To locate the pressure that brings the lattice parameter c of Li2La2Ti3O10 (I4/mmm) to 23.76 Å (tolerance 0.08 Å), we carried out a series of PET-OMAD-S+D3(BJ) calculations with UPET. Calculations are available only at the following settings: 0, 4, 8 and 12 GPa.

The first setting, 0 GPa, gives a value of 25.34 Å.

It is known that pressure usually shortens the lattice parameters. As the value so far was too high, the search moved to 8 GPa, where the result was 24.13 Å.

A linear estimate from the last two results places the target near 10.4 GPa. At the closest available setting, 12 GPa, we obtain 23.75 Å.

This lies within the tolerance of the target value, and the search therefore stops here.